# Finding the share of Sn replaced by Ge that gave Sn3N4 (P6_3/m) a set lattice parameter a

The question was at which share of Sn replaced by Ge the lattice parameter a of Sn3N4 (P6_3/m) came to 8.1525 Å, within 0.0400 Å. This was answered by PBEsol calculations in the unnamed code. We could run the calculations at 0, 33.3, 66.7, 83.3 and 100 %, and at no other settings.

First run at 66.7 %: 8.3036 Å. Since the value was too high and one run gave no direction, the next run was placed at 83.3 %. Result: 8.1533 Å. The search ended here, since the result was inside the tolerance. Total: two runs.